Using MACE-MPA-0 in MACE 0.3.16, we calculate the minimum optical phonon frequency of 14 crystals of space group Amm2 one by one until a value of 131 cm⁻¹, within 4 cm⁻¹, is found. Earlier calculations give the bulk modulus for every candidate, as listed in the following table.

| candidate | bulk modulus (GPa) |
|---|---|
| Ti2Mo2Si5Ge3 | 157 |
| Zr3Ta3Mo2Si4 | 184 |
| Mg2ZnCdO4 | 94 |
| Zn7CdO8 | 120 |
| Ni3PdSi4 | 166 |
| Zn2Be | 87 |
| Ba3LaTaAl3O12 | 147 |
| NbWSi2Ge2 | 185 |
| Ag3Au3Sn2 | 76 |
| ScNb2VB4 | 248 |
| Ag3Ru3Mo2 | 153 |
| Ta2Mo2Si5Ge3 | 195 |
| MnFeNi5Pd | 190 |
| Ba3ZrNbSnO9 | 120 |

Earlier results for crystals of space group Amm2 link a higher bulk modulus to a higher minimum optical phonon frequency in most cases, and the candidates are chosen accordingly.

The calculation begins with Ag3Au3Sn2 and yields 31 cm⁻¹.

Since the result falls short of the target, the next candidate has a higher bulk modulus. This is MnFeNi5Pd (190 GPa), which gives 132 cm⁻¹.

With a result matching 131 cm⁻¹, this crystal is the one sought, identified after two runs.